The question is which strain along [0001] under uniaxial stress brings the volume per atom of PtSn (NiAs type) to 20.209 Å³, within 0.007 Å³. It is answered with PET-MAD-S 1.6 in UPET. Values are available at -1.5, -1, -0.5 and 0 %. Other settings have no entries.

Run 1 is at 0 %. The result is 20.261 Å³. So far the result is too high. We know that stretching a crystal usually gives it more volume. This points to -1 %, which gives 20.167 Å³.

A linear estimate places the target at about -0.55 %. So the next run is at -0.5 %, which gives 20.213 Å³. The result is within the tolerance, so no further run is needed.